This search covers 11 crystals that contain calcium. The goal is a formation energy of −0.75 eV/atom, within 0.08 eV/atom. Candidates are calculated one at a time with SevenNet-l3i5 in SevenNet.

The table below lists the mean nearest-neighbour distance of each candidate from earlier calculations.

\begin{tabular}{lr}
\hline
candidate & mean nearest-neighbour distance (Å) \\
\hline
Na2Ca6BiSbO12 (R-3) & 2.18 \\
CaMnTe2 (C2/m) & 3.03 \\
Ca2CdGe (Fmmm) & 3.14 \\
Ca6As2IBr3Cl2 (Pmm2) & 2.91 \\
Na3CaLuSe4 (P-43m) & 2.79 \\
Sr3CaSc2Ru2O12 (R3) & 2.09 \\
BaCaSn2O6 (Pmm2) & 2.18 \\
Ca2TiRuO6 (P4/mmm) & 2.10 \\
BaCaNb2O6 (P4/mmm) & 2.20 \\
CaTiO3 (cubic perovskite) & 2.11 \\
CaZrPd2Sn2 (R3m) & 2.73 \\
\hline
\end{tabular}

For crystals that contain calcium, earlier results link two properties. A larger mean nearest-neighbour distance mostly comes with a higher formation energy. We pick candidates with this in mind.

We begin with BaCaNb2O6, which gives −2.71 eV/atom. We are below the target. Next is Ca2CdGe, with a larger mean nearest-neighbour distance of 3.14 Å. Its result is −0.47 eV/atom. A linear estimate from the last two results points to a mean nearest-neighbour distance near 3.02 Å. The closest remaining candidate is CaMnTe2 (3.03 Å). The result is −0.82 eV/atom. This is the crystal we were looking for. The search stops here.